Runs with PBEsol in VASP were carried out on MgCdTe2 (P3m1) to find the biaxial strain in the (0001) plane that gives a mean nearest-neighbour distance of 2.7913 Å, within 0.0020 Å. The runs are limited to -1.5, -0.75, 0, +0.75 and +1.5 %, and no other settings can be calculated.

A first run was made at 0 %, giving 2.7956 Å. It is known that stretching a crystal usually moves its atoms apart. As the current value is too high, −0.75 % is chosen for the next run, and a value of 2.7877 Å is obtained. With −0.75 %, the closest result of 2.7877 Å is obtained, but it is not within the tolerance. The target of 2.7913 Å is enclosed by the results for the neighbouring settings −0.75 % and 0 %. If a straight line is drawn between these two results, the target is reached at about −0.41 %.